# Ba2LiScO4 (P4/mmm): matching a target density by adjusting the biaxial strain in the (001) plane

Using MACE with MACE-MPA-0, we search for the biaxial strain in the (001) plane at which Ba2LiScO4 (P4/mmm) has a density of 4.658 g/cm³, to within 0.007 g/cm³. Runs can be done at -1, -0.5, 0, +0.5 and +1 %, but not at any setting in between or beyond.

Our starting point is -0.5 %, which gives 4.628 g/cm³.

So far the value is too low. Since stretching a crystal usually lowers its density, the next setting to try is -1 %, which gives 4.662 g/cm³.

That meets the target of 4.658 g/cm³. The search is complete after two runs.

Interpolation between the runs places exactly 4.658 g/cm³ at about -0.941 %.